At which pressure does the lattice parameter c of ZrTi2Pb3O9 (P4/mmm) come to 11.9580 Å, within 0.0070 Å? Calculations with SevenNet-0 in SevenNet answer this. Results are available for 0, 1.5, 3 and 6 GPa, and nowhere in between.

At 0 GPa, the starting run gives 12.1004 Å.

It is known that pressure usually shortens the lattice parameters. With the current value too high, the next setting is 1.5 GPa, and it gives 12.0623 Å.

The last two runs, joined by a straight line, point to about 5.6 GPa. The nearest setting available is 6 GPa, and it gives 11.9570 Å.

That result is close enough to 11.9580 Å, and the search stops after three runs.